Here we search among 11 crystals of space group P-6m2 that contain hafnium for one with a density of states near the Fermi level of 0.88 states/eV per atom, within 0.03 states/eV per atom. Each candidate is calculated in turn with PBEsol in GPAW. Each candidate comes with a known mean atomic mass, as listed below.

| candidate | mean atomic mass (u) |
|---|---|
| YZrHf2 | 134 |
| ZrHf3N4 | 85 |
| Ba2Hf2P3F3 | 78 |
| HfTa3 | 180 |
| Ba2Hf2P3I3 | 111 |
| BaLu2Hf | 166 |
| LuZrHf2 | 156 |
| Ba2Hf2P3Cl3 | 83 |
| Ba2Hf2P3Br3 | 96 |
| ZrHfWC | 116 |
| HfRuN2 | 77 |

For crystals of space group P-6m2 that contain hafnium, earlier results suggest that the density of states near the Fermi level is mostly higher where the mean atomic mass is higher. We let this guide the search.

1. Starting with Ba2Hf2P3I3, we get 0.24 states/eV per atom.
2. The value is too low. BaLu2Hf has a higher mean atomic mass, namely 166 u, so it comes next, giving 1.04 states/eV per atom.
3. The straight line through the last two results meets the target at a mean atomic mass of about 155 u, so LuZrHf2, with 156 u, comes next. It gives 0.87 states/eV per atom.

This is the crystal we were looking for, and the search ends here.